Target: a volume per atom of 13.4 Å³, within 0.9 Å³, among 10 crystals that contain lead. Method: r2SCAN in VASP 6.6.1, one candidate per run.

The mean atomic mass of each candidate is already known and is listed below.

| candidate | structure | mean atomic mass (u) |
|---|---|---|
| PbTe | wurtzite | 167.40 |
| PbS | NiAs type | 119.63 |
| PbO2 | fluorite | 79.73 |
| TlPbF3 | cubic perovskite | 93.71 |
| TiPbS3 | cubic perovskite | 70.25 |
| PbO | rock salt | 111.60 |
| PbO | wurtzite | 111.60 |
| SrPbH4 | F-43m | 49.81 |
| PbSe | P6_3/mmc | 143.09 |
| PbSe | CsCl type | 143.09 |

In earlier results for crystals that contain lead, those with a higher mean atomic mass mostly also had a larger volume per atom. This trend is used to decide which candidate to try next.

The first candidate is PbSe (P6_3/mmc), with a volume per atom of 36.0 Å³. Because the last result exceeds the target, TiPbS3 is taken next for its lower mean atomic mass of 70.25 u. Its result is 21.5 Å³. Since the value is too high, the next crystal should have a lower mean atomic mass. The choice is SrPbH4, at 49.81 u, and it yields 13.8 Å³. The result matches the target of 13.4 Å³ within the tolerance, and this crystal is the one sought. The search ends after three runs.